## Adjusting biaxial strain in the (0001) plane to reach a target Fermi velocity for RhRu3 (P-6m2)

The aim here is to find the biaxial strain in the (0001) plane for which RhRu3 (P-6m2) has a Fermi velocity of 5.530 ×10⁵ m/s, to within 0.006 ×10⁵ m/s. Calculations were carried out with VASP 6.6.1 at the PBEsol level. Runs are available at -1.5, -1, -0.5 and 0 % and at no other settings.

We began at 0 %, which yields 5.473 ×10⁵ m/s.

Since the first run was made at an extreme setting and the value obtained was too low, the remaining settings all lie on one side. Of these, -1 % is the next, and it gives 5.547 ×10⁵ m/s.

As the target falls between the results for -1 % and 0 %, the next run was placed at -0.5 %. The value obtained is 5.515 ×10⁵ m/s.

Although the target of 5.530 ×10⁵ m/s is bracketed by the results for the adjacent settings -1 % and -0.5 %, both lie outside the tolerance. Of the two, -0.5 % gives the closer value, 5.515 ×10⁵ m/s. Linear interpolation suggests that the target would be reached at roughly -0.73 %.